The goal is a band gap of 3.93 eV for C (diamond), give or take 0.01 eV. The question is what biaxial strain in the (001) plane gets there. We use PBEsol calculations in VASP to find out. Runs were possible at a fixed set of settings only. These were -2.25, -1.5, -0.75 and 0 %.

We start at 0 %. The result is 4.02 eV. The search began at an extreme setting. The result came out too high. Only settings on one side can bring it down, so -0.75 % is next. The new value is 3.93 eV. That is within the tolerance, and the search ends.